The pressure is sought at which the mean nearest-neighbour distance of ZrCr3N4 (Cmmm) comes to 2.094 Å, to within 0.001 Å. Runs use PBE with VASP. The answer is limited to the computed settings, which are 0, 3, 6 and 9 GPa.

The search begins at 9 GPa with a result of 2.076 Å.

The current result is too low, and pressure usually brings the atoms closer together. The search therefore moves to 6 GPa. This gives 2.085 Å.

The last two results, joined by a straight line, point to about 3.0 GPa. At 3 GPa, the nearest setting, the result is 2.095 Å.

With this run the target of 2.094 Å is reached within the tolerance, after three runs in all.